This entry tracks a search over pressure for CaMgTe2Se8 (I-4). The target is a density of 5.65 g/cm³ within 0.03 g/cm³, and each run uses PBEsol in SIESTA. Available settings for the runs: 0, 2, 4 and 8 GPa, and no others.

A first run is made at 0 GPa and gives 5.04 g/cm³.

Current result is too low, and pressure raises the density. That points to 4 GPa, which comes out at 5.37 g/cm³.

From the last two runs, a linear estimate gives roughly 7.4 GPa. The closest setting that can be run is 8 GPa, and it yields 5.64 g/cm³.

That is within tolerance, so the search stops here.